### Identification of a crystal with a given band gap on the k-point mesh among crystals of three elements

The target is a band gap on the k-point mesh of 1.25 eV, with a tolerance of 0.09 eV, and the candidates are 12 crystals of three elements. Their band gap on the k-point mesh is calculated individually with PBE+U in VASP 6.6.1. Zero stands for any gap under 0.1 eV. The following table lists the candidates together with their formation energy, taken from earlier calculations.

\begin{tabular}{lr}
\hline
candidate & formation energy (eV/atom) \\
\hline
Nb2Mn4O9 (P-3c1) & -2.54 \\
Fe4Sb2O9 (Cc) & -1.72 \\
K6NiO4 (P6\_3mc) & -1.27 \\
Gd4TbTl3 (I4/mcm) & -0.30 \\
V2Mn2O7 (C2/m) & -2.32 \\
La3Eu3Al22 (Cm) & -0.32 \\
Co3SiO5 (Pmn2\_1) & -1.90 \\
Rb2EuZn7 (Cmcm) & -0.01 \\
K2NiF5 (C2/m) & -2.56 \\
Sc3NiO6 (Cmc2\_1) & -3.10 \\
MnCuF4 (Cmmm) & -2.39 \\
Mn2Tl2O5 (Cmc2\_1) & -1.40 \\
\hline
\end{tabular}

The selection relies on a trend found earlier for crystals of three elements: a higher formation energy mostly accompanies a smaller band gap on the k-point mesh. Sc3NiO6 is calculated first and gives 1.47 eV. Being above the target, the result points to a crystal with a higher formation energy. For K2NiF5, with −2.56 eV/atom, the calculation gives 2.42 eV. Contrary to expectation, the calculation for K2NiF5 moves the result away from the target. The formation energy is therefore not decisive by itself. The search is continued. Being above the target, the result points to a crystal with a higher formation energy. For K6NiO4, with −1.27 eV/atom, the calculation gives 1.30 eV. Since this crystal matches the target of 1.25 eV, the search concludes with it.